Calculations with GFN1-xTB in tblite 0.8.0 are used to determine the strain along the line at right angles to a shortest lattice vector under uniaxial stress at which C (single layer) has a maximum zone-centre phonon frequency without LO shift of 1495 cm⁻¹, within 3 cm⁻¹. Calculations are available only at 0, +1, +2 and +4 %, so the question can be answered only for these settings.

At 0 %, the initial calculation yields 1507 cm⁻¹.

Because the opening run at the extreme end of the range already produced a value above the target, the search could move in one direction only. At +1 % the result was 1494 cm⁻¹. That value is acceptable, and the search is complete.